## Searching crystals of space group Pnma for a given volume per atom

The aim is to find, among 15 crystals of space group Pnma, one with a volume per atom of 18.7 Å³, within 0.7 Å³. Candidates are calculated one by one with PBE+U in VASP. Candidates with their known mean atomic mass:

```
candidate  mean atomic mass (u)
TlFeCoO4                     55
EuAl2GeSn                    79
FeNiGeO4                     36
LiMnPO4                      22
GdMgCu5                      71
LiEuSb                       94
SrGaFeO4                     40
KLi2CrO3                     22
MgVCoO4                      28
Lu2CoO4                      68
EuMnSe2                      91
MnFeBO4                      27
Gd2VB2                       77
NaMnF3                       27
Eu2BN2F                      60
```

In earlier results for crystals of space group Pnma, mean atomic mass and volume per atom mostly rise together. A candidate with a higher mean atomic mass is therefore expected to have a larger volume per atom.

The search starts with FeNiGeO4, which gives 11.6 Å³.

The last result is too low. A higher mean atomic mass points to Lu2CoO4 (68 u), which gives 13.9 Å³.

Too low. Next comes EuMnSe2, with a higher mean atomic mass of 91 u. Result: 29.2 Å³.

A linear estimate from the last two results gives a mean atomic mass of about 75 u. The closest remaining candidate is Gd2VB2, with 77 u. It gives 19.1 Å³.

A match. Search finished after four runs.